### Finding the biaxial strain in the (0001) plane that gives InAlN2 (P3m1) a chosen minimum direct gap

Which biaxial strain in the (0001) plane gives InAlN2 (P3m1) a minimum direct gap of 1.024 eV? The tolerance is 0.008 eV. Runs with LDA in CP2K 2026.2 settle this. Only the settings -1.5, -0.75, 0, +0.75 and +1.5 % are available for runs.

The first run, at −1.5 %, gives 1.009 eV.

The first setting tried was the outermost one available. The value it produced was too low. Only one direction is left open. The next run uses −0.75 % and returns 1.048 eV.

Between −1.5 % and −0.75 % there is no further setting. Their results enclose the target of 1.024 eV. Each misses the tolerance. The best available result is 1.009 eV, from −1.5 %. Interpolating linearly gives about −1.21 % for the target.